Calculations with r2SCAN in VASP determine which strain along [001] under uniaxial stress brings the volume per atom of WMoC (Pca2_1) to 12.48 Å³, within 0.01 Å³. The available settings are restricted to -1.6, -0.8, 0, +0.8 and +1.6 %.

At −1.6 %, the first calculation yields 12.39 Å³. With the result too low, the search turns to the side indicated by physics: stretching a crystal usually gives it more volume. Accordingly, 0 % is run next and returns 12.47 Å³. This meets the target of 12.48 Å³ within the tolerance, and the search is complete after two runs.